The goal is a band gap of 1.72 eV, with a tolerance of 0.10 eV. We go through 9 crystals that contain tin one at a time and calculate the band gap with HSE06@PBE in GPAW 26.7.0. The crystal structures come from a prior relaxation with r2SCAN.

The mean atomic mass of each candidate is already known and appears in the table below.

\begin{tabular}{lrr}
\hline
candidate & structure & mean atomic mass (u) \\
\hline
Al2Ga2SnO8 & C2/m & 33.9 \\
Zn4SiSnO8 & F-43m & 38.3 \\
Sr3ZrSn2O9 & Cmmm & 49.0 \\
Cs2SnAs2 & Ibam & 106.9 \\
Zr2SiSnO8 & I-4m2 & 38.1 \\
Si4GeSn & Imm2 & 50.6 \\
Zn2GeSnO6 & C2/m & 41.8 \\
ZrSnS4 & I-4m2 & 56.4 \\
SiGe2SnO8 & Pmmn & 35.0 \\
\hline
\end{tabular}

For crystals that contain tin, earlier results indicate that the mean atomic mass and the band gap mostly move in opposite directions. The search therefore picks candidates by their mean atomic mass.

The first candidate is Cs2SnAs2, with a band gap of 1.49 eV. The result lies below the target. We move to a lower mean atomic mass and take ZrSnS4 (56.4 u), which yields 1.72 eV. This meets the target of 1.72 eV, and the search stops after two runs.